Biaxial strain in the (010) plane as a handle on the density of TiO2 (Pbca)

Using PBEsol in VASP, we vary the biaxial strain in the (010) plane for TiO2 (Pbca) until its density comes to 4.132 g/cm³, within 0.006 g/cm³. Runs are possible only at the following settings: -1.6, -0.8, 0, +0.8 and +1.6 %.

We start at 0 % and obtain 4.145 g/cm³. The current result is too high. We know that stretching a crystal usually lowers its density, so we move to +0.8 %, and the value there is 4.117 g/cm³. No setting meets the target of 4.132 g/cm³. The neighbouring settings 0 % and +0.8 % give results on either side of it, but neither falls within the tolerance. The closer one is 0 %, with 4.145 g/cm³. A straight line between the two results reaches the target at about +0.37 %.